Using UPET 0.3.1 with PET-OMat-S, I searched for the share of As replaced by P at which the volume per atom of Sc3B5As8 (Pm) comes to 17.17 Å³, within 0.05 Å³. The settings we could run are 0, 12.5, 87.5 and 100 %. Nothing in between was computed.

First run at 100 %: 15.04 Å³. First run: an extreme setting, and the value is too low. There is nothing further out in that direction, so the search moves the other way. 12.5 % gives 17.20 Å³. That meets the target of 17.17 Å³ within the tolerance. The search is finished. If one wanted exactly 17.17 Å³, interpolation points to about 13.7 %.